Locating a wanted density of states near the Fermi level among crystals of space group P4_2/mmc

One candidate at a time, PBE calculations in CP2K give the density of states near the Fermi level of 8 crystals of space group P4_2/mmc, with the aim of reaching 0.26 states/eV per atom within 0.01 states/eV per atom.

The mean atomic mass of each candidate is already known and is listed below.

```
candidate  mean atomic mass (u)
LiPbAs                     96.4
CuO                        39.8
LiPbP                      81.7
MnO                        35.5
ZrH                        46.1
MoH                        48.5
LiPbN                      76.0
TiH                        24.4
```

Since earlier results for crystals of space group P4_2/mmc show that those with a higher mean atomic mass mostly have a lower density of states near the Fermi level, the mean atomic mass of each candidate offered a guide to where its density of states near the Fermi level would lie.

The search starts with LiPbAs, which gives a density of states near the Fermi level of 0.21 states/eV per atom.

This is below the target, and LiPbN is chosen next for its lower mean atomic mass of 76.0 u. It yields 0.26 states/eV per atom.

This is the crystal sought, since its result meets the target of 0.26 states/eV per atom.